Formation energy screening across crystals that contain tantalum

Among 11 crystals that contain tantalum, a crystal with a formation energy of −0.422 eV/atom ± 0.100 eV/atom is sought. Candidates are calculated one by one with r2SCAN+D3(BJ) in the unnamed code.

Earlier calculations give the following values of the mean nearest-neighbour distance for the candidates.

```
candidate   structure  mean nearest-neighbour distance (Å)
Sr3LiTaO6        R-3c                                2.147
Hf2TiTaN2        Amm2                                2.124
Hf4Ta3VSi8       Pmm2                                2.595
Ta2NbC3         P-3m1                                2.219
TaWMo2S8         Imm2                                2.411
TaWMoS6            Cm                                2.408
LiTaO2       P6_3/mmc                                2.100
TiTaSi3Ge          C2                                2.541
TaMo4Se10          P1                                2.528
Ca2ScTaO6      P4/mmm                                2.098
Ta2CuRu          P4mm                                2.640
```

In earlier results for crystals that contain tantalum, mean nearest-neighbour distance and formation energy mostly rise together, with a larger mean nearest-neighbour distance corresponding to a higher formation energy. Candidates are chosen accordingly.

First, Ta2NbC3 is calculated, giving −0.744 eV/atom. This is too low, so a crystal with a larger mean nearest-neighbour distance is next: TaWMoS6, with a mean nearest-neighbour distance of 2.408 Å. It gives −1.115 eV/atom. With TaWMoS6, the result moved away from the target instead of toward it. The mean nearest-neighbour distance alone does not decide, and the search is continued. Since the result falls short of the target, the search turns to TiTaSi3Ge, whose mean nearest-neighbour distance is larger, at 2.541 Å. Its result is −0.486 eV/atom. With a deviation from −0.422 eV/atom inside the tolerance, this crystal is the one sought.